# The biaxial strain in the (010) plane at which ZrTi3O8 (C222) reaches the wanted mean nearest-neighbour distance

You wanted to know what biaxial strain in the (010) plane brings the mean nearest-neighbour distance of ZrTi3O8 (C222) to 1.98 Å, give or take 0.01 Å. I ran PBE calculations in VASP to find out. I should mention that I'm limited to -1.5, 0, +1.5 and +3 %, and runs at any other setting aren't possible.

The first run, at 0 %, gave 1.96 Å. So far the value had come out too low. As stretching a crystal usually moves its atoms apart, the sensible next step was +3 %, and that run gave 2.00 Å.

Drawing a straight line through the last two results gives about +1.5 % for the target. The closest setting I could use was +1.5 %, and there the result was 1.98 Å. That falls within the tolerance, so no further runs were needed.